Using VASP with PBE, we search for the strain along [001] under uniaxial stress at which AlGa2InO6 (Cm) reaches a volume per atom of 11.519 Å³, within 0.008 Å³. Calculations are available only at the following settings: -2, -1, 0, +1 and +2 %.

At 0 %, the first calculation gives 11.482 Å³. The value so far is too low. Since stretching a crystal usually gives it more volume, the next setting should lie on the side this indicates, so we try +2 %. It gives 11.550 Å³.

Taking the last two runs and joining them with a straight line, we expect the target at roughly +1.1 %. The closest available setting, +1 %, gives 11.518 Å³. That is close enough to 11.519 Å³, and the search stops after three runs.